This section searches 14 crystals that contain iodine for a band gap of 1.1 eV within 0.1 eV. Each candidate is calculated in turn with PBE in Quantum ESPRESSO. The table below collects the formation energy of every candidate from earlier calculations.

```
candidate            formation energy (eV/atom)
KI (CsCl type)                            -1.53
Cs2TlPb3I9 (P-3m1)                        -0.98
Cs2RbPb3I9 (P-3m1)                        -1.12
Cs2HgPdI3Cl3 (Fmm2)                       -1.05
Ba2SeI2 (Ibam)                            -1.90
CsPbIBr2 (P4/mmm)                         -1.31
Cd4P6ICl (C2)                             -0.33
Na4H3I (Pm-3m)                            -0.28
Cs2SnI4Br2 (I4/mmm)                       -1.15
Ca3PI3 (Pm-3m)                            -1.50
Ba2I2O (Cmmm)                             -2.10
RbSe4I (F-43m)                             0.13
MgCuPI (Pmm2)                             -0.29
Zr2Fe2AsI (R3m)                           -0.32
```

Earlier results establish a rule that holds for crystals that contain iodine: as the formation energy rises, the band gap mostly falls. This rule steers the search.

We calculate Ba2SeI2 first and obtain 2.6 eV. This is too high, so we turn to a crystal with a higher formation energy: Cs2TlPb3I9, with -0.98 eV/atom, which gives 1.5 eV. We continue with Cd4P6ICl, whose formation energy is higher at -0.33 eV/atom, because the last result is too high. This yields 1.1 eV. This crystal is the one the search looks for, so it ends here.